The search covers 16 crystals of space group I4_1/amd that contain oxygen, looking for a shear modulus of 92.52 GPa within 3.00 GPa. I calculated the shear modulus for one candidate at a time, with PET-OMAD-S in UPET 0.3.1.

We already have the mean nearest-neighbour distance of each candidate from previous calculations. They are:

\begin{tabular}{lr}
\hline
candidate & mean nearest-neighbour distance (Å) \\
\hline
LuAsO4 & 1.8173 \\
LiInO2 & 2.1712 \\
CaCrO4 & 1.7634 \\
CaWO4 & 1.8776 \\
BaCu2O2 & 1.9803 \\
LuVO4 & 1.7981 \\
YPO4 & 1.6762 \\
YAsO4 & 1.8171 \\
YTaO4 & 1.9173 \\
TiO2 & 1.9264 \\
SrCu2O2 & 1.9493 \\
ZrTiO4 & 1.8473 \\
ScAsO4 & 1.7908 \\
SnSiO4 & 1.7124 \\
HfSiO4 & 1.7107 \\
GeO2 & 1.8745 \\
\hline
\end{tabular}

The choice is guided by earlier results for crystals of space group I4_1/amd that contain oxygen: in those, a larger mean nearest-neighbour distance mostly came with a lower shear modulus.

1. For the first run I took HfSiO4, and the result is 107.62 GPa.
2. Too high, so the next choice is a crystal whose mean nearest-neighbour distance is larger. That is ScAsO4, at 1.7908 Å, and it comes out at 70.13 GPa.
3. From a linear estimate based on the last two results, a mean nearest-neighbour distance of about 1.7430 Å is needed. Among the remaining crystals CaCrO4, at 1.7634 Å, is nearest to that. It gives 31.31 GPa.
4. This time the rule of thumb failed: CaCrO4 ended up further from the target. Clearly there is more to it than the mean nearest-neighbour distance, but the search continues. Since the value falls short, the next candidate is SnSiO4, whose mean nearest-neighbour distance of 1.7124 Å is smaller. The result is 90.75 GPa.

This crystal is the answer, since its result is within the tolerance of the target.